**A search among crystals of space group I4_1/amd for a prescribed band gap**

Among 13 crystals of space group I4_1/amd, we seek one with a band gap of 3.261 eV to within 0.200 eV, calculating the band gap with TPSS in VASP for one candidate at a time. Earlier calculations provide the volume per atom for every candidate, as summarised in the following table.

| candidate | volume per atom (Å³) |
|---|---|
| Sb | 29.0 |
| LiYO2 | 12.7 |
| SnO2 | 14.0 |
| LaSi2 | 21.4 |
| LiAlO2 | 7.9 |
| LaVO4 | 15.5 |
| CaMoO4 | 15.3 |
| LaGe2 | 24.1 |
| LiGaO2 | 8.8 |
| LaGa2 | 23.5 |
| CaCrO4 | 14.1 |
| Sn | 27.6 |
| LiInO2 | 11.0 |

Earlier results for crystals of space group I4_1/amd indicate that those with a larger volume per atom mostly have a smaller band gap, and this trend guides the choice of candidates. We begin with LaSi2, for which the band gap is 0.000 eV. Since the result lies below the target, the next candidate should have a smaller volume per atom. The choice is LiInO2 (11.0 Å³), giving 1.967 eV. The result is below the target, so LiAlO2, with a smaller volume per atom of 7.9 Å³, is calculated next and gives 6.125 eV. The last two results, joined by a straight line, point to a volume per atom of about 10.0 Å³. Among the candidates left, LiGaO2 is nearest, with 8.8 Å³, and gives 3.388 eV. Agreement with 3.261 eV is achieved within the tolerance, identifying this crystal as the one sought.